Share of Os replaced by Ru required for a target volume per atom in AlOs (CsCl type)

The share of Os replaced by Ru that brings the volume per atom of AlOs (CsCl type) to 13.378 Å³ ± 0.010 Å³ is sought, using PBEsol in VASP. The answer must come from runs at 0, 25, 50, 75 and 100 %, since these are the only settings that can be computed.

A first calculation at 0 % yields 13.432 Å³. The first run already used a setting at the end of the range, and its value came out too high. That leaves only the settings on one side of it, so the next run uses 25 %. It gives 13.376 Å³. This is close enough to 13.378 Å³. The search is complete.